**A search among tin-doped crystals that contain oxygen for a crystal with a given substitution energy**

This protocol describes a search through 12 tin-doped crystals that contain oxygen for a substitution energy of -2.2 eV, within 0.2 eV. The candidates are calculated one by one with UPET at the PET-OMat-S+D3(BJ) level. We begin from values obtained in earlier calculations. The change in volume per atom of each candidate is shown below.

```
candidate  crystal structure                      defect  change in volume (%)
AlGa3O6                   R3  Sn-doped, cell of 40 atoms                  2.58
PbO2                    Pa-3  Sn-doped, cell of 48 atoms                 -1.04
MgZn4O5               I4/mmm  Sn-doped, cell of 50 atoms                  2.61
AlGaO3                   R3c  Sn-doped, cell of 40 atoms                  1.54
KNaTaNbO6               Pmmm  Sn-doped, cell of 40 atoms                  0.56
ScInSi2O7                 C2  Sn-doped, cell of 44 atoms                 -0.38
GaInO3                   R32  Sn-doped, cell of 40 atoms                 -0.03
LaAlO3                  R-3c  Sn-doped, cell of 40 atoms                  3.27
KNa2AsO4               I-42m  Sn-doped, cell of 32 atoms                  3.39
ScZnInO4                 R3m  Sn-doped, cell of 28 atoms                  0.44
LuAl2BiO6                 R3  Sn-doped, cell of 40 atoms                 -0.33
MgGaInO4                 R3m  Sn-doped, cell of 28 atoms                  1.05
```

To guide the choice, we rely on a trend seen in earlier results for tin-doped crystals that contain oxygen: where the change in volume per atom is larger, the substitution energy is mostly higher as well.

We begin with Sn-doped ScZnInO4. Result: 0.5 eV. The value exceeds the target. A candidate with a smaller change in volume per atom is Sn-doped PbO2 (-1.04 %), and its result is -2.3 eV. This value matches the target of -2.2 eV, so the crystal is the one sought, and we stop here.